The aim is to find, among 13 films with (100) faces, a crystal with a surface energy of 1.92 J/m², allowing 0.07 J/m². Calculations with MACE-MPA-0+D3(BJ) in MACE 0.3.16 are done for one candidate after another.

As a starting point, the following table gives the mean nearest-neighbour distance of each candidate, taken from earlier calculations.

```json
[
  {"candidate": "La2Si3N4O3(100)", "crystal structure": "P-42_1m", "film": "7.8 Å", "mean nearest-neighbour distance (Å)": 1.761},
  {"candidate": "K2HgO2(100)", "crystal structure": "I4/mmm", "film": "7.8 Å", "mean nearest-neighbour distance (Å)": 2.206},
  {"candidate": "MgTaNbO6(100)", "crystal structure": "P4_2nm", "film": "7.2 Å", "mean nearest-neighbour distance (Å)": 1.932},
  {"candidate": "GaAlP2(100)", "crystal structure": "Pmn2_1", "film": "3.8 Å", "mean nearest-neighbour distance (Å)": 2.304},
  {"candidate": "Mg2ZnCd2S5(100)", "crystal structure": "Imm2", "film": "6.0 Å", "mean nearest-neighbour distance (Å)": 2.406},
  {"candidate": "ScGaO3(100)", "crystal structure": "C2/m", "film": "6.3 Å", "mean nearest-neighbour distance (Å)": 1.896},
  {"candidate": "HfTiO4(100)", "crystal structure": "C2/m", "film": "10.3 Å", "mean nearest-neighbour distance (Å)": 1.949},
  {"candidate": "GeO2(100)", "crystal structure": "Pbcn", "film": "6.5 Å", "mean nearest-neighbour distance (Å)": 1.843},
  {"candidate": "BaZrO3(100)", "crystal structure": "I4/mcm", "film": "9.0 Å", "mean nearest-neighbour distance (Å)": 2.176},
  {"candidate": "Na5Br2Cl3(100)", "crystal structure": "C2/m", "film": "13.6 Å", "mean nearest-neighbour distance (Å)": 2.779},
  {"candidate": "Mg5CdO6(100)", "crystal structure": "C2/m", "film": "4.6 Å", "mean nearest-neighbour distance (Å)": 2.077},
  {"candidate": "AlIn2Cu3O6(100)", "crystal structure": "C2/m", "film": "7.1 Å", "mean nearest-neighbour distance (Å)": 1.872},
  {"candidate": "ZnSiN2(100)", "crystal structure": "Pna2_1", "film": "7.9 Å", "mean nearest-neighbour distance (Å)": 1.758}
]
```

Earlier results for films with (100) faces show that those with a larger mean nearest-neighbour distance mostly have a lower surface energy. This trend guides the choice among the candidates.

Starting with K2HgO2(100), we obtain a surface energy of 0.55 J/m².

That falls short of the target, which points to a smaller mean nearest-neighbour distance. The next candidate is La2Si3N4O3(100) (1.761 Å), and it yields 2.34 J/m².

From a linear estimate based on the last two results, the target should lie at a mean nearest-neighbour distance near 1.865 Å. The nearest remaining candidate, AlIn2Cu3O6(100) at 1.872 Å, gives 1.92 J/m².

The search thus ends with this crystal, which matches the target of 1.92 J/m² within the tolerance. In total it took three runs.